The target is a lattice parameter a of 3.1726 Å for W (bcc), with a tolerance of 0.0007 Å. The share of W replaced by Nb is varied between runs, each calculated with r2SCAN in VASP. At settings other than 0, 3.12, 6.25 and 12.5 %, no runs could be done.

The calculation at 6.25 % serves as a starting point and gives 3.1794 Å. The value lies above the target. To establish the direction of change, a further run is made at 12.5 %, which yields 3.1864 Å. A linear estimate from the last two results places the target near 0.2 %. The run is made at 0 %, the closest available setting, and yields 3.1726 Å. The deviation from the target is now within the tolerance, and the search is concluded.